**BaSr2MgGe2O8 (P-3m1): biaxial strain in the (0001) plane needed for a chosen band gap**

Goal: find the biaxial strain in the (0001) plane at which the band gap of BaSr2MgGe2O8 (P-3m1) reaches 5.35 eV, within 0.02 eV. Calculations with r2SCANh in the unnamed code answer this. Geometries come from an earlier relaxation with PBE. The settings open to us are limited to -4.5, -3, -1.5 and 0 %.

A first calculation at 0 % yields 5.32 eV. Since the first run was at the end of the range and already came out too low, the search can move in one direction only. -3 % gives 5.45 eV. The results at -3 % and 0 % bracket the target. A run at -1.5 %, in between, gives 5.40 eV. No available setting gives 5.35 eV within the tolerance. Between the neighbours -1.5 % and 0 % it would be reached at about -0.6 %, judging by a straight line through their results. Closest run: 0 %, 5.32 eV.